Of 10 crystals that contain rubidium, one is sought whose formation energy comes to −1.36 eV/atom, within 0.05 eV/atom. Each candidate is calculated in turn with r2SCAN in GPAW. The mean atomic mass of the candidates, known in advance, is listed below.

| candidate | structure | mean atomic mass (u) |
|---|---|---|
| Rb2Co3S4 | Fmmm | 53 |
| RbKNaInCl6 | F-43m | 48 |
| Rb2Li2SeS | P4mm | 49 |
| RbInTe2 | I4/mcm | 114 |
| CsRbPt3S4 | Cmcm | 104 |
| RbYS2 | R-3m | 60 |
| Rb2Se | antifluorite | 83 |
| RbK2SbCl6 | Fm-3m | 50 |
| RbNaF2 | P4/mmm | 37 |
| Cs3RbH4 | Pm-3m | 61 |

Among crystals that contain rubidium, a higher mean atomic mass has mostly gone with a higher formation energy in earlier results, and the search uses this as a guide.

The first candidate is RbKNaInCl6, with a formation energy of −1.91 eV/atom.

This is too low, so the next candidate has a higher mean atomic mass: Cs3RbH4, at 61 u. It gives −0.26 eV/atom.

By a linear estimate, the target lies at a mean atomic mass of about 52 u. The next candidate is Rb2Co3S4, nearest at 53 u, with a result of −0.84 eV/atom.

Drawing a straight line through the last two results gives a mean atomic mass of about 46 u. Rb2Li2SeS, with 49 u, lies nearest and yields −1.39 eV/atom.

Its result meets the target of −1.36 eV/atom within the tolerance, and the search among the crystals ends.